### Target band gap: a search among films with (001) faces

Goal: find among 9 films with (001) faces one with a band gap of 1.995 eV within 0.080 eV. Candidates are calculated one after another using r2SCAN+D4 in the unnamed code.

The following table gives the mean nearest-neighbour distance of each candidate. All values come from earlier calculations.

```
candidate        crystal structure    film  mean nearest-neighbour distance (Å)
SrSi2(001)                  P4_332   8.1 Å                                 2.59
In(001)                        fcc   9.2 Å                                 3.31
Al(001)                        fcc  10.0 Å                                 2.81
ZnSb2(001)                    Pa-3   9.8 Å                                 2.69
LaSb(001)                rock salt   6.5 Å                                 3.21
Sr2NF(001)                   Fd-3m  10.6 Å                                 2.54
Th2CeO6(001)                  Immm  11.7 Å                                 2.31
Sr3SiO(001)                   Pnma  14.1 Å                                 2.64
Al2Ga2SiO8(001)               C2/m  14.9 Å                                 1.77
```

Among films with (001) faces, a larger mean nearest-neighbour distance mostly goes with a smaller band gap. This is known from earlier results. The search uses it to pick candidates.

1. Starting candidate: In(001), with 0.000 eV.
2. That is too low. Next comes a crystal with a smaller mean nearest-neighbour distance: Th2CeO6(001), at 2.31 Å. It gives 2.002 eV.

This is the crystal the search was for. The search ends.